Screening crystals that contain gallium for a target minimum direct gap

This search covers 16 crystals that contain gallium. We seek a minimum direct gap of 3.78 eV within 0.10 eV. Each candidate is calculated in turn with r2SCAN+D3(BJ) in the unnamed plane-wave code. All geometries had been optimized with r2SCAN before this work. The mean atomic mass is known for every candidate. It is listed below.

| candidate | mean atomic mass (u) |
|---|---|
| ScGaO3 (Cm) | 33 |
| GaCuSiSe4 (I-4) | 68 |
| Ga3In4AsP6 (Cm) | 66 |
| LiGaSiSe4 (I-4) | 60 |
| Al2Ga2SnO8 (C2/m) | 34 |
| GaAgSiSe4 (I-4) | 75 |
| Ga2In4As3P3 (Cm) | 76 |
| Ga2O3 (C2/m) | 37 |
| Sr2GaSbO6 (I4/m) | 46 |
| Sc2GaIn2N5 (C2/m) | 46 |
| NbGa2SbO8 (Cm) | 40 |
| GaIn5N6 (P31m) | 61 |
| Al2GaInO6 (Cm) | 33 |
| Sc3AlGa2N6 (Cm) | 32 |
| Al2Ga2GeO8 (C2/m) | 30 |
| AlGa3P2N2 (Cm) | 41 |

Earlier results for crystals that contain gallium show that a higher mean atomic mass mostly goes with a smaller minimum direct gap. This guides the choice. For Ga3In4AsP6, the first candidate, the minimum direct gap is 1.21 eV. Below the target, the search moves to a lower mean atomic mass and takes Al2Ga2GeO8 (30 u). This gives 3.84 eV. This crystal is the one sought, and the search stops.